### Finding the strain along [001] under uniaxial stress that gives AlRu (CsCl type) a chosen transverse strain

Here we search for one setting. What strain along [001] under uniaxial stress brings the transverse strain of AlRu (CsCl type) to 0.49 %? We accept any result within 0.05 %. The runs use VASP with PBEsol. Our choice is limited to -1.6, -0.8, +0.8 and +1.6 %. Any other setting is outside what we can compute.

Our starting point is +1.6 %. There the value is -0.49 %. We are too low at the moment. Recall that a crystal that is stretched in one direction usually shrinks across it. This points us to +0.8 %, which gives -0.25 %. From a straight line through the last two results, we expect the target near -1.67 %. The nearest setting on offer is -1.6 %. There we get 0.52 %. This is within the tolerance, and the search ends. In total we made three runs.